The question is this. At which strain along [110] under uniaxial stress does the minimum direct gap of SiGe (I-4m2) reach 0.57 eV, within 0.01 eV? We answer it with calculations using r2SCAN in GPAW. The available settings are limited to 0, +1, +2 and +3 %. Other settings cannot be computed.

A first calculation at +1 % gives 0.70 eV. The result is too high, but one point alone does not show the direction. A second run at +2 % gives 0.63 eV. Following the straight line through the last two runs leads to about +2.9 %. So the next run is at +3 %, which yields 0.57 eV. The result lies within the tolerance, so no further runs are needed.